The band gap of Li2Se (antifluorite) was to be brought to 2.74 eV, within 0.01 eV, by choosing the pressure. Each run used PBEsol in the unnamed code. Runs were possible only at -2, -1, 0, 0.3, 0.7, 1.5, 3, 5, 7.5 and 10 GPa.

A first calculation at 0 GPa returned 2.82 eV. Too high, but one point did not fix the direction. A second run at -2 GPa gave 2.87 eV. A straight line through the last two runs reached the target at about 3.20 GPa. The nearest available setting, 3 GPa, gave 2.74 eV. With 2.74 eV at 3 GPa, the target of 2.74 eV was reached after three runs.